# Searching among crystals that contain sulfur for a crystal with a given transverse speed of sound

Here I look among 13 crystals that contain sulfur for one with a transverse speed of sound of 2.31 km/s within 0.04 km/s, calculating each candidate in turn with PBE in CP2K 2026.2. I use the known mean atomic mass of the candidates, given in the following table.

```
candidate,structure,mean atomic mass (u)
CsAlSO,Imma,52.0
Zn3Se2S,I-4m2,64.4
Cd2TeS,P-4m2,96.1
CdSnSeS,P4/mmm,85.5
Hf2SN2,P6_3/mmc,83.4
CdS,zinc blende,72.2
Pb6TeSe3S2,Cm,139.3
LaSc2S4Cl,P4/mmm,49.1
ZnCd2SeS2,P3m1,72.2
GaCd2CuS4,I-42m,60.8
LaSc2S4I,P4/mmm,60.5
ScAgS2,R3m,54.2
LaSc2S4Br,P4/mmm,54.6
```

Earlier results for crystals that contain sulfur show that those with a higher mean atomic mass mostly have a lower transverse speed of sound. I use this to choose the next candidate.

The first candidate is LaSc2S4I. Its transverse speed of sound is 2.12 km/s. To bring the value up I need a lower mean atomic mass, so I calculate LaSc2S4Cl (49.1 u) and find 2.39 km/s. A straight line through the last two results puts the target at a mean atomic mass of about 52.5 u. Of the crystals left, CsAlSO comes nearest (52.0 u), and it gives 2.82 km/s. This is against the rule of thumb: CsAlSO lies further from the target. Other factors besides the mean atomic mass matter, so I keep searching. To bring the value down I need a higher mean atomic mass, so I calculate LaSc2S4Br (54.6 u) and find 2.24 km/s. Since that falls short, I pick ScAgS2, with the lower mean atomic mass of 54.2 u. Its result is 2.32 km/s. The result is within the tolerance, so this is the crystal I wanted.